Out of 8 crystals with the zinc-blende structure, the goal is one with a volume per atom of 21.9 Å³, within 0.2 Å³. Candidates are calculated one after another with PBEsol0 in the unnamed code. The mean atomic mass is already known for every candidate, as listed below.

```
candidate  mean atomic mass (u)
GaAs                         72
HgS                         116
ZnS                          49
ZnSe                         72
SiC                          20
BeTe                         68
GaP                          50
InP                          73
```

Earlier results for crystals with the zinc-blende structure show that those with a higher mean atomic mass mostly have a larger volume per atom. That is a useful guide when choosing the next candidate.

The first candidate is ZnS, and its volume per atom comes out at 19.3 Å³. That is too low, so the next candidate should have a higher mean atomic mass: BeTe, with 68 u. It gives 22.0 Å³. So this crystal is the one, found after two runs.